The question addressed here is which share of Ge replaced by Si gives Ge3Sn3N8 (Imm2) a Debye temperature of 666.5 K, with a tolerance of 2.0 K. The answer is obtained from HSE06 calculations in the unnamed plane-wave code. Calculations are available only at the following settings: 0, 33.3, 66.7 and 100 %.

At 33.3 %, the starting point, the calculation returns 659.9 K. The value falls short of the target, but one run alone does not indicate the direction of change. A second calculation at 100 % gives 693.5 K.

Since the results at 33.3 % and 100 % bracket the target, a run at the intermediate setting 66.7 % follows, yielding 666.0 K. This value agrees with the target of 666.5 K within the tolerance, so no further run is required.